## Which of the films that contain tin has the wanted density of states near the Fermi level?

Among 9 films that contain tin, one with a density of states near the Fermi level of 0.47 states/eV per atom, within 0.01 states/eV per atom, is wanted. The calculations are done with LDA in Quantum ESPRESSO, candidate by candidate. For each candidate we already have the mean nearest-neighbour distance from previous calculations:

| candidate | crystal structure | film | mean nearest-neighbour distance (Å) |
|---|---|---|---|
| Cu3Pt3Ge2Sn4(10-10) | – | 11 Å, Ge at the surface | 2.565 |
| RhSn(001) | P2_13 | 5.1 Å | 2.604 |
| CuPtSn2(10-10) | – | 11 Å, Sn at the surface | 2.615 |
| Cu3Pt3Sn4Pb2(10-10) | – | 11 Å, Pb at the surface | 2.621 |
| Sn2AsI(11-20) | R-3m | 8.5 Å | 2.835 |
| CuSn(10-10) | NiAs type | 3.5 Å | 2.504 |
| Ag2PdSn(100) | Pmmn | 7.0 Å | 2.741 |
| AgAu2Sn(11-20) | P-6m2 | 6.2 Å | 2.708 |
| Cu3Pt3Si2Sn4(10-10) | – | 11 Å, Si at the surface | 2.525 |

In earlier results for films that contain tin, the mean nearest-neighbour distance and the density of states near the Fermi level mostly move in opposite directions, so a larger mean nearest-neighbour distance points to a lower density of states near the Fermi level. This guides the choice. A first calculation for Ag2PdSn(100) gives 0.38 states/eV per atom. Too low. The next choice is Cu3Pt3Sn4Pb2(10-10), with a smaller mean nearest-neighbour distance of 2.621 Å, and it yields 0.47 states/eV per atom. With a result this close to 0.47 states/eV per atom, this crystal is the answer, found after two runs.